Finding a wanted volume per atom among crystals of space group P6/mmm

My question here is which of 12 crystals of space group P6/mmm reaches a volume per atom of 22.586 Å³, with a tolerance of 0.400 Å³. I answered it by calculating candidates one after another with PBEsol in GPAW 26.7.0. To guide the search, I use the mean atomic mass, which is known for all candidates and given below.

| candidate | mean atomic mass (u) |
|---|---|
| LaPd5 | 112 |
| LaRu3Si2 | 83 |
| CdHg2 | 171 |
| Mg2WB6 | 33 |
| AlB2 | 16 |
| LuYCo6B4 | 55 |
| LuRu3B2 | 83 |
| LaLuIr6B4 | 126 |
| LuIr3B2 | 129 |
| CuC6 | 19 |
| FeB2 | 26 |
| Y3ScB8 | 33 |

Among crystals of space group P6/mmm, a higher mean atomic mass has mostly gone together with a larger volume per atom in earlier results, and I let this guide my choice.

The search starts with LaLuIr6B4. Its volume per atom is 13.384 Å³. Too low. The next choice is therefore CdHg2, with a higher mean atomic mass of 171 u. Its result is 22.825 Å³. With this, I have found the crystal sought. The search took two runs.